The aim is to find the strain along [0001] under uniaxial stress at which the volume per atom of Y2Sc3N5 (R-3m) reaches 12.341 Å³, within 0.010 Å³. Calculations with PBEsol in VASP 6.6.1 are used to answer this. Calculations are available only at the settings -3, -2, -1 and 0 %.

A first calculation at 0 % gives a value of 12.413 Å³.

It is established that stretching a crystal usually gives it more volume. Since the value so far is too high, the search moved to -1 %, where the calculation gave 12.339 Å³.

The result falls within the tolerance, which ends the search after two runs.

An interpolation between the calculated points places the exact value of 12.341 Å³ at roughly -0.97 %.